**Choosing among crystals of space group Pmmm that contain gallium by density**

We search 9 crystals of space group Pmmm that contain gallium for a density of 10.94 g/cm³, with a tolerance of 0.20 g/cm³, calculating one candidate at a time with PBEsol in Quantum ESPRESSO. Each candidate is listed below together with its mean atomic mass, which is known in advance.

```
candidate	mean atomic mass (u)
Hf2GaRh	132.40
Nb2GaRh	89.61
Cr3GaB4	33.62
TaGaNi3Cu3	77.17
Ti2GaRh	67.09
Hf4AlGa3	118.76
Zr2GaRh	88.77
GaCdCu	81.89
Ti4AlGa3	53.45
```

Earlier results for crystals of space group Pmmm that contain gallium show that those with a higher mean atomic mass mostly have a higher density, and we use this to guide the choice. The search begins with Zr2GaRh, for which the result is 8.40 g/cm³. Since the value is too low, we try Hf2GaRh, whose mean atomic mass is higher at 132.40 u. The result is 12.77 g/cm³. A linear estimate from the last two results suggests a mean atomic mass of about 114.13 u. Among those left, Hf4AlGa3 is nearest, with 118.76 u. Its result is 11.04 g/cm³. This crystal meets the requirement, so no further candidates need to be checked.